The aim of this search is to identify, among 10 crystals that contain zinc, one whose band gap equals 0.764 eV to within 0.070 eV. Each candidate was calculated individually with GPAW at the RPBE level. The crystal structures had previously been relaxed with PBE.

For all candidates, the mean atomic mass is available beforehand, as listed below.

| candidate | mean atomic mass (u) |
|---|---|
| ZnGa2O4 (spinel) | 38.4 |
| MgZn2O3 (I-4m2) | 33.8 |
| Mg2Zn2HF7 (Cm) | 26.1 |
| Zn4Te2SeS (P4/mmm) | 78.5 |
| Zn3CdS4 (P3m1) | 54.6 |
| MgZn3O4 (Cc) | 35.6 |
| ZnPbTe2 (R3m) | 131.9 |
| ZnCdSn2O6 (R3) | 51.1 |
| ZnCd3Te3Se (R3m) | 108.0 |
| ZnBeSe2 (P3m1) | 58.1 |

For crystals that contain zinc, earlier calculations indicate that the band gap is mostly smaller where the mean atomic mass is higher. This relation informed the order in which candidates were examined.

The calculation for Mg2Zn2HF7, the first candidate, gives 4.801 eV. Being above the target, this result points to a higher mean atomic mass. ZnPbTe2, with 131.9 u, was therefore calculated next and gives 0.793 eV. Its value matches the target of 0.764 eV within the tolerance, so this is the crystal being looked for.